# How to find the strain along [001] under uniaxial stress that gives Cu2ZnSnS4 (I-4) a wanted volume per atom

At which strain along [001] under uniaxial stress does the volume per atom of Cu2ZnSnS4 (I-4) reach 20.441 Å³, within 0.009 Å³? We answer this with calculations using HSE12s in the unnamed plane-wave code. Runs are available at 0, +1, +2 and +3 % and at no other settings.

Starting at +2 %, the calculation returns 20.416 Å³. It helps to recall that stretching a crystal usually gives it more volume. With the value too low, this points us toward +3 %, which gives 20.463 Å³. This search does not succeed. The neighbouring settings +2 % and +3 % give results on either side of the target of 20.441 Å³, but both are outside the tolerance. The closer result belongs to +3 %, at 20.463 Å³. Joining the two results with a straight line, we would expect the target at about +2.5 %.